The aim is to find, among 8 crystals of space group Pm, one with a transverse speed of sound of 1.94 km/s, within 0.05 km/s. We calculate the transverse speed of sound for one candidate at a time with SevenNet-0 in SevenNet 0.13.0. From earlier calculations, the candidates have the following values of mean nearest-neighbour distance:

\begin{tabular}{lr}
\hline
candidate & mean nearest-neighbour distance (Å) \\
\hline
YAl4Ga4InN10 & 2.101 \\
Mg3Cd5O8 & 2.093 \\
Al5CoCuIrRu2 & 2.528 \\
NiAg2Sn & 2.668 \\
Ni6Pd2SiGe7 & 2.387 \\
Zr4Pt3RuSi4 & 2.577 \\
AlW2Mo3 & 2.700 \\
Ni3PtSi2Ge2 & 2.356 \\
\hline
\end{tabular}

Earlier results for crystals of space group Pm show that those with a larger mean nearest-neighbour distance mostly have a lower transverse speed of sound. This helps decide which candidate to try next. Starting with Mg3Cd5O8, we get 2.24 km/s. That is too high, so next comes a crystal with a larger mean nearest-neighbour distance: Ni3PtSi2Ge2, at 2.356 Å. It gives 1.92 km/s. This crystal is the one we were after, and the search ends.